Finding a crystal with a set shear modulus among crystals of space group P3m1 that contain carbon

Which of 14 crystals of space group P3m1 that contain carbon has a shear modulus of 162 GPa, within 5 GPa? The shear modulus is calculated with PET-MAD-S 1.6 in UPET 0.3.1, one candidate at a time.

The formation energy of each candidate is known from earlier calculations:

| candidate | formation energy (eV/atom) |
|---|---|
| Si4Ge2SnC3 | 0.350 |
| TiTaNbC3 | -0.856 |
| Si5Ge6C | 0.242 |
| ZrMoCS | -0.916 |
| ZrSi2C3 | -0.114 |
| Ti2VCN2 | -1.495 |
| Si4SnPbC4 | 0.282 |
| NbVCN | -0.890 |
| Zr2HfCN2 | -1.720 |
| Ti3Mo3C2N4 | -0.913 |
| TiSi2C3 | -0.264 |
| Ta2VCN2 | -1.048 |
| HfTi2CN2 | -1.695 |
| HfSi2C3 | -0.180 |

The formation energy serves as a guide here, since earlier results for crystals of space group P3m1 that contain carbon show that a higher formation energy mostly comes with a lower shear modulus. The first candidate is Si4Ge2SnC3, with a shear modulus of 63 GPa. Below the target. Next is Ti3Mo3C2N4, whose formation energy is lower at -0.913 eV/atom, with a result of 172 GPa. The linear estimate is a formation energy of about -0.797 eV/atom. Of the remaining candidates, TiTaNbC3 comes closest with -0.856 eV/atom, and it gives 161 GPa. That is the crystal sought. Search complete after three runs.